The density of ScTe (NiAs type) as a function of biaxial strain in the (0001) plane: work so far

Using PET-OMat-S in UPET 0.3.1, we search for the biaxial strain in the (0001) plane that brings the density of ScTe (NiAs type) to 5.493 g/cm³, accepting any result within 0.010 g/cm³. The setup allows runs at 0, +1, +2 and +3 % only, and nothing in between.

A first run at 0 % yields 5.514 g/cm³.

Our current value was too high. Physics helps here: stretching a crystal usually lowers its density. That fixes the side of the next setting, +1 %, and the run there gave 5.466 g/cm³. No available setting meets the tolerance. The neighbours 0 % and +1 % bracket the target of 5.493 g/cm³, yet both miss it. Of the two, 0 % comes closest with 5.514 g/cm³, and interpolating linearly between them puts the target near +0.4 %.